# Finding a suitable effective electron mass among crystals of space group Cm

The question addressed here is which of 16 crystals of space group Cm reaches an effective electron mass of 0.29 mₑ, allowing a deviation of 0.03 mₑ. Candidates were calculated singly with mBJ in VASP. The crystal structures used here had previously been relaxed with r2SCAN. The table below gives, for each candidate, the minimum direct gap obtained in earlier calculations.

| candidate | minimum direct gap (eV) |
|---|---|
| Hf2Sn2SeS7 | 1.0 |
| In2SiGeO7 | 4.7 |
| AlGa2As3 | 1.7 |
| Al3GaS6 | 2.7 |
| In2Cd3SnO8 | 2.0 |
| MgZn3Cd2O6 | 2.2 |
| Zn5Te4Se | 2.3 |
| Al3GaSe6 | 1.8 |
| Sc2GeSnO7 | 5.5 |
| Y2AlIn3N6 | 1.6 |
| Al5InN6 | 3.6 |
| KPH2SeO3 | 6.0 |
| In4Te5O | 1.4 |
| Al2SiGeO7 | 5.7 |
| Al3GaO6 | 5.9 |
| AlGaIn2O6 | 3.9 |

Within crystals of space group Cm, the minimum direct gap and the effective electron mass have mostly risen together in earlier results, those with a larger minimum direct gap having a larger effective electron mass. The next candidate is chosen accordingly.

The first candidate is Al3GaSe6, whose effective electron mass comes out as 0.19 mₑ.

The value lies below the target. Al3GaS6, whose minimum direct gap is larger at 2.7 eV, is therefore calculated next and gives 0.56 mₑ.

Linear estimate from the last two results: a minimum direct gap of about 2.0 eV. The closest remaining candidate is In2Cd3SnO8, at 2.0 eV. It gives 0.29 mₑ.

Since the value is within the tolerance, this crystal is identified as the one sought, and no further candidates need to be examined.